### A crystal with a set ionisation energy, sought among films that contain caesium

Which of 11 films that contain caesium has an ionisation energy of 7.8 eV, to within 0.1 eV? To answer this, the ionisation energy is calculated for one candidate at a time, with PBEsol in Quantum ESPRESSO.

The following table shows the band gap of the candidates, as found in earlier calculations.

```
candidate,crystal structure,film,band gap (eV)
CsBrF(110),I4/mmm,9.1 Å,2.63
CsReO4(001),I4_1/amd,7.3 Å,4.40
Cs2BrClO6(010),Cm,12.8 Å,4.16
Cs2ZrI6(111),Fm-3m,20.0 Å,1.74
CsCuO(100),Cmcm,5.9 Å,0.73
Cs2Ga2Br3Cl3(110),Fmm2,7.5 Å,2.57
CsHF2(100),I4/mcm,6.1 Å,6.43
Cs2SiF6(110),Fm-3m,12.5 Å,6.57
CsRbNiF6(110),F-43m,12.3 Å,1.52
Cs2GeCl6(111),Fm-3m,11.8 Å,2.31
Cs2InAgF6(110),Fm-3m,6.4 Å,2.52
```

Since earlier results for films that contain caesium show the ionisation energy mostly to be higher when the band gap is larger, the candidates are chosen with this in mind. First, CsReO4(001) is calculated, giving 7.4 eV. That is too low, so the next candidate is a crystal with a larger band gap: CsHF2(100), whose band gap is 6.43 eV. It gives 7.6 eV. As the result lies below the target, the next choice is Cs2SiF6(110), with a larger band gap of 6.57 eV. It gives 7.9 eV. That matches the target, 7.8 eV, and the search ends here.